# Identification of a crystal with a specified formation energy among crystals that contain zinc

Among 15 crystals that contain zinc, a crystal with a formation energy of -0.61 eV/atom (tolerance 0.07 eV/atom) was sought. Each candidate was calculated in turn with SevenNet-0+D3(BJ) in SevenNet.

From earlier calculations, the volume per atom was available for every candidate:

```
candidate     structure  volume per atom (Å³)
ZnCdO2             P3m1                14.283
ZnO         zinc blende                12.147
Sc2ZnSiO6        P2_1/c                 9.761
MgZnCdO3             Cm                13.438
Zn2GeSnO6          C2/m                11.557
MgZnCdTe3          P3m1                31.856
Mg4ZnCdO6          P2/m                10.142
MgZn2O3          Cmc2_1                12.079
ZnCdBr4            C2/m                27.300
HfZn2SnO6            R3                11.673
MgZn2Cd3O6           C2                14.250
MgZnCd2O4          P3m1                14.237
ZnAlAsSe            R3m                22.644
Zn2GeO4          spinel                10.584
ZnSiN2             R-3m                 8.589
```

For crystals that contain zinc, earlier results indicated that the formation energy was mostly higher where the volume per atom was larger. The search made use of this.

MgZnCdO3 was calculated first. Its formation energy came out at -1.73 eV/atom. With the result too low, the search moved to a larger volume per atom: ZnAlAsSe (22.644 Å³), which gave -0.55 eV/atom. This crystal matched the requirement, and the search ended after two runs.